At which biaxial strain in the (001) plane does the maximum zone-centre phonon frequency without LO shift of Si3Sn (P-4m2) come to 442.5 cm⁻¹, within 2.0 cm⁻¹? This is answered with PBE in GPAW. The available runs are limited to -3, -1.5, 0, +1.5 and +3 %.

At -3 %, the first run gives 467.4 cm⁻¹. Too high a result at the end of the range leaves only one direction open. The first run gave such a result. The next run therefore uses 0 %. It yields 443.1 cm⁻¹. The result is close enough to the target. The search took two runs.